Runs with PET-MAD-S 1.6 in UPET determine at which biaxial strain in the (001) plane the mean nearest-neighbour distance of Ti2NbSi2Ge (P2/m) equals 2.625 Å, within 0.002 Å. We can run calculations only at 0, +1.5, +3 and +4.5 %.

Starting at 0 %, the calculation gives 2.582 Å. The value so far is too low. Since stretching a crystal usually moves its atoms apart, the search moves to +3 %, which gives 2.616 Å. The last step moved in the right direction but not far enough, so the next run goes further, to +4.5 %. It gives 2.625 Å. The result matches the target of 2.625 Å within the tolerance, and the search stops after three runs.

The table below lists all runs described above in the order in which they were made.

\begin{tabular}{lr}
\hline
strain (\%) & mean nearest-neighbour distance (Å) \\
\hline
0 & 2.582 \\
3 & 2.616 \\
4.5 & 2.625 \\
\hline
\end{tabular}